Target: a band gap of 5.397 eV for NbPO5 (P4/nmm), within 0.010 eV. The biaxial strain in the (001) plane is varied, and each run is calculated with HSE06@PBE in GPAW 26.7.0. All structures had been relaxed with PBE before these calculations. Runs can be made at -3, -2, -1 and 0 % and at no other settings.

The run at 0 % comes first and gives 5.310 eV.

With the value of the first run too low at the extreme setting, the search can proceed in one direction only. It continues with -2 %, giving 5.478 eV.

The last two runs, joined by a straight line, point to about -1.0 %. The nearest setting, -1 %, gives 5.399 eV.

With 5.399 eV at -1 %, the search ends after three runs.